**Crystals of space group P3m1 and their maximum zone-centre phonon frequencies without LO shift: finding the one we needed**

Here the task was to find, among 13 crystals of space group P3m1, a crystal with a maximum zone-centre phonon frequency without LO shift of 593 cm⁻¹ (tolerance 30 cm⁻¹). We worked through them one by one with PBEsol calculations in the unnamed code.

For every candidate the mean atomic mass was on hand from the start, listed in the table below.

| candidate | mean atomic mass (u) |
|---|---|
| Ga2BSbAs2 | 70.3 |
| AlIn5Sb6 | 111.0 |
| Zr2TaSiC4 | 54.9 |
| AlGa3Si4Pb4H4 | 73.8 |
| Ga3InAs2N2 | 62.7 |
| AlGa2In3P6 | 58.1 |
| MgZn2CdS4 | 49.5 |
| Si2GeC | 35.2 |
| HfSiGe2O8 | 40.0 |
| In6AsP5 | 76.6 |
| LaZnAuBi2 | 163.8 |
| AlCuIrRu | 96.0 |
| Ga3SbP2 | 65.5 |

The choice was guided by earlier results for crystals of space group P3m1, where those with a higher mean atomic mass mostly had a lower maximum zone-centre phonon frequency without LO shift.

1. We started with HfSiGe2O8, which gave 1130 cm⁻¹.
2. With the result above the target, we chose AlCuIrRu, which had a higher mean atomic mass at 96.0 u, and got 352 cm⁻¹.
3. Joining the last two results with a straight line, we put the target at a mean atomic mass of roughly 78.7 u. We took In6AsP5, the closest one left at 76.6 u, and got 328 cm⁻¹.
4. For In6AsP5 the value went the wrong way, which showed that mean atomic mass did not tell the whole story. The search continued. To bring the value up, the next pick had a lower mean atomic mass. It was Zr2TaSiC4, whose mean atomic mass was 54.9 u, and the result was 753 cm⁻¹.
5. Going by a straight line through the two latest results, we wanted a mean atomic mass near 63.1 u. That pointed to Ga3InAs2N2, with 62.7 u, which gave 597 cm⁻¹.

So this was the crystal we had been looking for.